### Selecting a crystal with a target band gap from crystals that contain lithium

The question addressed here is which of 10 crystals that contain lithium has a band gap of 0.70 eV, within 0.09 eV. The band gap is calculated with PBEsol in CP2K for one candidate at a time. Before these calculations were carried out, the crystal structures had been relaxed with a different method, r2SCAN. Each candidate's mean atomic mass is available beforehand and is given in the following table.

| candidate | structure | mean atomic mass (u) |
|---|---|---|
| LiAu3 | I4/mmm | 149.46 |
| Li2TiWO6 | P4/mmm | 34.16 |
| LiBiTeO6 | Imma | 48.83 |
| LiGaPb2O6 | P-31m | 58.71 |
| Li2ZrSeO6 | R3 | 28.01 |
| BaLiTiNbO6 | F-43m | 38.10 |
| Li2SnPbO4 | P-6m2 | 50.47 |
| LiAuH2S2 | Pm | 45.01 |
| LiHf2AlO6 | Pmm2 | 48.69 |
| LiTaSe3 | R-3c | 84.96 |

Among crystals that contain lithium, a higher mean atomic mass has mostly gone together with a smaller band gap in earlier results, which provides a guide for the search.

1. For the first candidate, Li2SnPbO4, the result is 0.00 eV.
2. The result lies below the target, so the next candidate should have a lower mean atomic mass. This is Li2ZrSeO6, whose mean atomic mass is 28.01 u, and it yields 2.24 eV.
3. A linear estimate from the two latest results gives a mean atomic mass of about 43.45 u for the target, and LiAuH2S2, which at 45.01 u comes nearest among the remaining crystals, gives 0.66 eV.

This is accordingly the crystal that the search set out to find.